### A screen of crystals that contain antimony for a chosen volume per atom

Among 8 crystals that contain antimony, we look for a volume per atom of 14.1 Å³ within 0.8 Å³. Candidates are run one after another with SevenNet-l3i5 in SevenNet. Known values of mean atomic mass for all candidates:

| candidate | structure | mean atomic mass (u) |
|---|---|---|
| In2SbP | R3m | 95.6 |
| Ga7Sb2As5 | R3m | 79.0 |
| GdSb | rock salt | 139.5 |
| Ga4InSb5 | R3m | 100.3 |
| B3SbO6 | C2 | 25.0 |
| SrSn2Sb2 | P-3m1 | 113.7 |
| Mg2BiSb3O12 | Cmm2 | 45.3 |
| Na3SbO3 | I-43m | 34.1 |

The choice is guided by earlier results for crystals that contain antimony: where the mean atomic mass is higher, the volume per atom is mostly larger as well. The first candidate is SrSn2Sb2, with a volume per atom of 34.0 Å³. The value lies above the target. Next is Na3SbO3, whose mean atomic mass of 34.1 u is lower, and it gives 15.9 Å³. A linear estimate based on the last two results gives a mean atomic mass of about 26.2 u. Of the remaining crystals, B3SbO6 is closest at 25.0 u, and its result is 11.8 Å³. After three runs, no untried candidate has a mean atomic mass between 25.0 u and 34.1 u, which is the range where the results and the search rule place the wanted crystal. Closest was Na3SbO3, with 15.9 Å³.